Matching a required band gap within crystals of space group Amm2 that contain arsenic

Among 11 crystals of space group Amm2 that contain arsenic, we look for one whose band gap equals 1.172 eV within 0.060 eV. GPAW 26.7.0 calculates the band gap at the r2SCAN level for one candidate at a time. The crystal structures come from an earlier relaxation with PBEsol. Each candidate's mean atomic mass is already known and appears below.

| candidate | mean atomic mass (u) |
|---|---|
| Al3InAs3P | 56.44 |
| Al2B2AsP3 | 30.43 |
| Al2Ga2AsP3 | 45.16 |
| Al2Ga2In4Sb3As5 | 87.04 |
| In4SbAs3 | 100.73 |
| AlIn3As3P | 78.40 |
| In4As3P | 89.38 |
| Al4As3P | 45.46 |
| Al2In2AsP3 | 56.43 |
| Al2In2As3P | 67.42 |
| Ga4SbAs3 | 78.18 |

For crystals of space group Amm2 that contain arsenic, earlier results link a higher mean atomic mass to a smaller band gap in most cases, and the search follows this trend.

First, Al3InAs3P yields 1.737 eV.

The result exceeds the target. We move to a higher mean atomic mass and take Ga4SbAs3 (78.18 u), which yields 0.165 eV.

From the last two results, a linear estimate gives a mean atomic mass of about 64.25 u. The closest candidate left is Al2In2As3P (67.42 u), which gives 1.408 eV.

After three runs, the search stops with no hit. The rule that guides it points to a mean atomic mass from 67.42 u to 78.18 u, and the remaining candidates all lie outside that window. Al2In2As3P comes closest, with 1.408 eV.